**Search for a target maximum zone-centre phonon frequency without LO shift among crystals of space group P-3m1**

Calculations with PET-OMat-S in UPET 0.3.1 are used to find which of 13 crystals of space group P-3m1 has a maximum zone-centre phonon frequency without LO shift of 600.2 cm⁻¹ to within 20.0 cm⁻¹, treating one candidate at a time. The following table gives, for each candidate, the volume per atom taken from earlier calculations.

```
candidate  volume per atom (Å³)
PtRu4                     14.15
Zr2CrCN2                  11.28
Mg3Sb2                    26.55
Zr2VCN2                   11.37
ScAuTe2                   26.12
Al6Co2Ni                  15.14
NiPt2Si6                  15.48
Ta2NbC3                   11.30
Ti4Ta2CN                  14.19
LuGa2InO6                 12.09
BaMg2P2                   25.46
HfTa5C6                   11.41
Ni2Bi3                    23.11
```

For crystals of space group P-3m1, the maximum zone-centre phonon frequency without LO shift is mostly lower where the volume per atom is larger, according to earlier results. This relation informs the selection.

1. The search starts with Al6Co2Ni, for which the calculation gives 311.2 cm⁻¹.
2. This is below the target, so a crystal with a smaller volume per atom is taken next. The choice is Zr2CrCN2, whose volume per atom is 11.28 Å³, and it gives 590.7 cm⁻¹.

The crystal thus meets the target of 600.2 cm⁻¹, and the search concludes.